# Screening crystals that contain zinc for a target elastic constant C44

Which of 10 crystals that contain zinc has an elastic constant C44 of 24.07 GPa, within 2.00 GPa? We calculate the elastic constant C44 one candidate at a time with MACE-MPA-0+D3(BJ) in MACE. For each candidate, the mean nearest-neighbour distance is already known from earlier calculations:

| candidate | structure | mean nearest-neighbour distance (Å) |
|---|---|---|
| ZnPb3O4 | I4mm | 2.15 |
| Zn2PbI6 | R3m | 2.97 |
| MgZnSi2O6 | R3 | 1.82 |
| ZnHgSe2 | R3m | 2.51 |
| ZnCdSeS | R3m | 2.41 |
| MnZnPCl | R3m | 2.36 |
| Zn3Hg3Te5S | P3m1 | 2.65 |
| Zn3Hg3Te5Se | P3m1 | 2.68 |
| Mg4ZnO5 | I4/mmm | 2.10 |
| MgZn5O6 | P31m | 1.98 |

Since earlier results for crystals that contain zinc mostly pair a larger mean nearest-neighbour distance with a lower elastic constant C44, we choose candidates accordingly.

1. We start with Mg4ZnO5, which gives 123.20 GPa.
2. To bring the value down, the search moves to a larger mean nearest-neighbour distance and takes Zn2PbI6 (2.97 Å), which gives 7.37 GPa.
3. The result is below the target. Next is Zn3Hg3Te5Se, with a smaller mean nearest-neighbour distance of 2.68 Å, giving 12.93 GPa.
4. By a linear estimate the target lies at a mean nearest-neighbour distance of about 2.10 Å. ZnPb3O4 (2.15 Å) is the nearest candidate left and gives 14.61 GPa.

After four runs, the search ends without a match. The results so far, together with the rule guiding the search, place the wanted mean nearest-neighbour distance between 2.10 Å and 2.15 Å, but none of the untried candidates falls in that range. The closest result was that of ZnPb3O4, at 14.61 GPa.